## Searching crystals of four elements for a given maximum zone-centre phonon frequency without LO shift

Here the search is over 12 crystals of four elements for a maximum zone-centre phonon frequency without LO shift of 152.8 cm⁻¹, allowing 30.0 cm⁻¹. The calculations are done one at a time with PBE in CP2K 2026.2.

The table below lists the mean atomic mass of each candidate, which is known in advance.

<table>
<tr><th>candidate</th><th>structure</th><th>mean atomic mass (u)</th></tr>
<tr><td>SnPbTeS</td><td>Pmmn</td><td>121.39</td></tr>
<tr><td>K3Ta2NbO9</td><td>P4/mmm</td><td>47.74</td></tr>
<tr><td>Sr6BiAsN2</td><td>Fm-3m</td><td>83.76</td></tr>
<tr><td>AlTlAsP</td><td>P3m1</td><td>84.31</td></tr>
<tr><td>K2NbSbO6</td><td>Fm-3m</td><td>38.89</td></tr>
<tr><td>CsRbICl</td><td>R3m</td><td>95.18</td></tr>
<tr><td>Sc2InBN4</td><td>P3m1</td><td>33.95</td></tr>
<tr><td>ScAl2GaN4</td><td>P-42m</td><td>28.08</td></tr>
<tr><td>Zn2HgTe2S</td><td>P3m1</td><td>103.10</td></tr>
<tr><td>CaZnAsI</td><td>R3m</td><td>76.82</td></tr>
<tr><td>HgSiAsN</td><td>P3m1</td><td>79.40</td></tr>
<tr><td>KLaTeS</td><td>R3m</td><td>84.42</td></tr>
</table>

In crystals of four elements, the mean atomic mass and maximum zone-centre phonon frequency without LO shift have tended to move in opposite directions in earlier results: a higher mean atomic mass mostly means a lower maximum zone-centre phonon frequency without LO shift. That guides the search. The first candidate is CaZnAsI, with a maximum zone-centre phonon frequency without LO shift of 223.3 cm⁻¹. Too high, so the next choice is Sr6BiAsN2, whose mean atomic mass is higher at 83.76 u. The result is 383.0 cm⁻¹. For Sr6BiAsN2 the result moved away from the target, which shows that the mean atomic mass alone is not a reliable guide. Since the result is too high, I moved to a crystal with a higher mean atomic mass, namely Zn2HgTe2S (103.10 u), which gives 297.5 cm⁻¹. Since the result is too high, I moved to a crystal with a higher mean atomic mass, namely SnPbTeS (121.39 u), which gives 162.1 cm⁻¹. This crystal matches the target within tolerance, which ends the search.